The strain along [100] under uniaxial stress at which Sr3Ir2O7 (Ccce) attains a given transverse strain

Calculations with PBEsol in the unnamed code serve to find the strain along [100] under uniaxial stress at which the transverse strain of Sr3Ir2O7 (Ccce) equals 0.398 % within 0.070 %. No settings other than -2, -1, +1 and +2 % were accessible to the calculations.

A first calculation at -2 % gives 0.765 %.
It is known that a crystal that is stretched in one direction usually shrinks across it. As the current value is too high, the next run uses -1 % and gives 0.374 %.
The search thus ends after two runs, the target of 0.398 % being met within the tolerance.